Search of point defects in crystals that contain molybdenum for a given substitution energy

Which of 11 point defects in crystals that contain molybdenum has a substitution energy of 0.625 eV, within 0.060 eV? Candidates are calculated one by one with SevenNet-l3i5 in SevenNet.

Earlier calculations supply change in volume per atom for all candidates, listed below.

```
candidate   crystal structure                      defect  change in volume (%)
FePt2MoSn2                R3m  Au-doped, cell of 24 atoms                  0.53
AuIrMo6                  Pm-3  Li-doped, cell of 32 atoms                 -0.85
MoAs                 P6_3/mmc   W-doped, cell of 32 atoms                  0.11
NbMoCN                   P3m1   B-doped, cell of 36 atoms                  0.04
VMoB4                    Pmmm   W-doped, cell of 24 atoms                  1.48
TiAl6Mo                P4/mmm  Ge-doped, cell of 32 atoms                  0.13
MoSi4C5                  P3m1  Sb-doped, cell of 40 atoms                  2.41
IrMo3                   Pm-3n  Ru-doped, cell of 32 atoms                  0.35
Al10WMo                  P312  Ga-doped, cell of 36 atoms                  0.18
MoB                      Cmcm  Mn-doped, cell of 28 atoms                 -1.14
NbAl6Mo                P4/mmm  Sn-doped, cell of 32 atoms                  1.53
```

For point defects in crystals that contain molybdenum, a larger change in volume per atom has mostly gone with a higher substitution energy in earlier results. That trend steers the selection.

First candidate: Sn-doped NbAl6Mo. Substitution energy: 0.799 eV.

This is too high, so a crystal with a smaller change in volume per atom comes next: Au-doped FePt2MoSn2, whose change in volume per atom is 0.53 %. It gives 1.327 eV.

The result for Au-doped FePt2MoSn2 moved away from the target, against the rule of thumb. Change in volume per atom is not all that counts. Result too high. Next candidate W-doped MoAs, change in volume per atom 0.11 %, smaller than before. Result 0.573 eV.

This crystal meets the target within tolerance. The search stops here.